Looking through crystals of space group Pm that contain nitrogen for a set Debye temperature

Which of 10 crystals of space group Pm that contain nitrogen has a Debye temperature of 475 K, within 8 K? The Debye temperature is calculated with PET-OMat-S in UPET 0.3.1, one candidate at a time.

For each candidate, the volume per atom comes from earlier calculations. They are listed below.

| candidate | volume per atom (Å³) |
|---|---|
| ZrHf2CN2 | 12.1 |
| HfTiCN | 11.1 |
| YInN2 | 13.9 |
| HfSi2GeSn2N8 | 14.0 |
| Sc3Al3In2N8 | 13.3 |
| TaNb7C2N2 | 14.1 |
| TaNbN2 | 11.7 |
| Si3Sn3N8 | 13.6 |
| SiGeSn4N8 | 15.2 |
| Al4PN3 | 12.7 |

For crystals of space group Pm that contain nitrogen, the volume per atom and the Debye temperature tend to move in opposite directions. Earlier results show that a larger volume per atom mostly means a lower Debye temperature. The search follows that hint. The first calculation is for Sc3Al3In2N8. It yields 527 K. The result is too high. The next pick is YInN2, with a larger volume per atom of 13.9 Å³. It returns 475 K. It lies within the tolerance, so this is the crystal that was sought. The search took two runs.